Which of 13 crystals that contain lanthanum has a formation energy of -0.81 eV/atom, within 0.10 eV/atom? We calculate the formation energy with r2SCAN in VASP, one candidate at a time.

Here are the candidates with their mean atomic mass, which is known in advance.

```
candidate,mean atomic mass (u)
La5YTa2O14 (C2/m),62.2
CsLaNb2O7 (P4/mmm),51.8
Ba2LaSbO6 (R-3),63.1
LaFeO3 (R3m),48.6
LaScAlN3 (P3m1),42.1
NaLaTe2 (R-3m),104.3
LaNbO3 (cubic perovskite),56.0
LaYO3 (C2/m),55.2
LaY5Ta2O14 (C2/m),53.2
LaMnAsO (P4/nmm),71.2
LaLu2ScS6 (Pmn2_1),72.6
La3Mg (Cu3Au type),110.3
LaYO3 (P3m1),55.2
```

In earlier results for crystals that contain lanthanum, the mean atomic mass and the formation energy mostly rise together, so a higher mean atomic mass points to a higher formation energy. This guides the choice.

A first calculation for Ba2LaSbO6 gives -2.93 eV/atom.

That is too low. Moving to a higher mean atomic mass, we take NaLaTe2, whose mean atomic mass is 104.3 u. Its result is -1.68 eV/atom.

The value lies below the target. We therefore choose a crystal with a higher mean atomic mass, namely La3Mg (110.3 u), which gives -0.04 eV/atom.

The search ends without finding the crystal. As the rule guiding the search and the results so far suggest, its mean atomic mass should be between 104.3 u and 110.3 u. No candidate that has not yet been tried lies in this interval. Of the crystals computed, La3Mg gave the closest value, -0.04 eV/atom.